### Which of the crystals of space group P-62m has the wanted refractive index

This entry records a search among 8 crystals of space group P-62m for a refractive index of 1.586, within 0.008. I run PBEsol in the unnamed plane-wave code for one candidate at a time. For reference, here is the minimum direct gap of every candidate from earlier calculations.

| candidate | minimum direct gap (eV) |
|---|---|
| Ca2PH3O6 | 1.36 |
| Ca2H3NO6 | 3.44 |
| BaF2 | 6.36 |
| ThNa2F6 | 6.73 |
| CaF2 | 7.00 |
| ThK2F6 | 6.64 |
| ThCs2F6 | 6.46 |
| ThRb2F6 | 6.53 |

The choice is guided by earlier results for crystals of space group P-62m, where a larger minimum direct gap has mostly come with a lower refractive index.

1. The first candidate is BaF2, and its refractive index comes out as 1.627.
2. Too high, so I move to a larger minimum direct gap and pick CaF2 (7.00 eV). The result is 1.584.

I stopped here, since this crystal fits the target of 1.586.